Screening crystals that contain niobium for a wanted effective hole mass

Here the search is over 8 crystals that contain niobium for an effective hole mass of 0.54 mₑ, allowing 0.06 mₑ. The calculations are done one at a time with LDA in Quantum ESPRESSO. The table below lists the band gap of each candidate, as known from earlier calculations.

| candidate | band gap (eV) |
|---|---|
| NbBiC2 (R3m) | 0.400 |
| Li2NbBiO6 (R3) | 1.561 |
| NbCoSi (half-Heusler) | 0.812 |
| TaNbB2O8 (I-4m2) | 3.097 |
| NbAlPb2O6 (Pmm2) | 1.352 |
| K2Li8TaNbO10 (P1) | 4.167 |
| Nb2Fe2SbAs (P-4m2) | 0.431 |
| NbAlO4 (C2/c) | 2.641 |

In crystals that contain niobium, the band gap and effective hole mass have tended to move together in earlier results: a larger band gap mostly means a larger effective hole mass. That guides the search. First up is K2Li8TaNbO10, and its effective hole mass is 2.16 mₑ. That is too high, so the next candidate should have a smaller band gap: NbCoSi, with 0.812 eV. It gives 0.52 mₑ. With this result the crystal counts as a match for 0.54 mₑ, and no further candidates need to be checked.